For Al3Ga3As2PN3 (P31m), we searched for the biaxial strain in the (0001) plane at which the density equals 4.48 g/cm³ to within 0.01 g/cm³, using PBEsol as implemented in VASP 6.6.1. The setting can take only the values -3.6, -2.4, -1.2 and 0 %, and no other values were available for the calculations.

Starting at 0 %, we obtain 4.40 g/cm³. At this point the value is too low. It is known that stretching a crystal usually lowers its density. Following this, we chose -1.2 %, which gives 4.48 g/cm³. That result lies within the tolerance, so the search stops after two runs.